The question is which of these 13 crystals with the Heusler structure that contain gold has a formation energy of -0.188 eV/atom, within 0.040 eV/atom. The formation energy is calculated with MACE-MPA-0 in MACE 0.3.16, one candidate at a time. Earlier calculations already provide the mean nearest-neighbour distance of all candidates:

| candidate | mean nearest-neighbour distance (Å) |
|---|---|
| Mg2AuAs | 2.91 |
| Zn2NiAu | 2.64 |
| Ag2AuSn | 2.94 |
| ZrCu2Au | 2.74 |
| Ca2AuAs | 3.15 |
| ScGa2Au | 2.87 |
| Sr2AuAs | 3.33 |
| YCdAu2 | 3.03 |
| InAg2Au | 2.91 |
| Ba2AuAs | 3.50 |
| CoAu2Sn | 2.84 |
| LiGa2Au | 2.78 |
| TiNi2Au | 2.61 |

The choice follows a trend seen in earlier results for crystals with the Heusler structure that contain gold: those with a larger mean nearest-neighbour distance mostly have a lower formation energy.

First up is YCdAu2. Its formation energy comes out at -0.677 eV/atom. Too low. The next candidate is ZrCu2Au, whose mean nearest-neighbour distance is smaller at 2.74 Å, and it gives -0.265 eV/atom. From the last two results, the linear estimate is a mean nearest-neighbour distance of about 2.69 Å. Among those left, Zn2NiAu is nearest with 2.64 Å. It gives -0.185 eV/atom. The value is acceptably close to -0.188 eV/atom, which makes this crystal the answer.